**Setting the density of Zr4GeO10 (I4/mmm) by varying the pressure**

At what pressure does the density of Zr4GeO10 (I4/mmm) reach 6.52 g/cm³, to within 0.02 g/cm³? We answer this with r2SCAN+rVV10 calculations in VASP. Calculations are available only at 0, 4, 8, 12 and 16 GPa, so the answer has to be one of these settings.

A first calculation at 8 GPa yields 6.43 g/cm³.

The value so far is too low. Since pressure raises the density, the next setting to try is 12 GPa, which gives 6.51 g/cm³.

The result is therefore acceptable and no further runs are needed.